The target is a mean nearest-neighbour distance of 2.436 Å for Al2GaIn3As3P3 (Cm), within 0.001 Å, and the setting to find is the strain along [001] under uniaxial stress. The runs used PET-OMat-S in UPET. Settings other than -3, -2, -1 and 0 % cannot be run.

The first setting is 0 %. The result is 2.452 Å. The value so far is too high. Since stretching a crystal usually moves its atoms apart, the next run was -2 %, which gave 2.441 Å. The last two runs give a linear estimate of about -2.9 %. The next run is at -3 %, the nearest setting, and gives 2.437 Å. That is close enough to 2.436 Å, so no further runs are needed.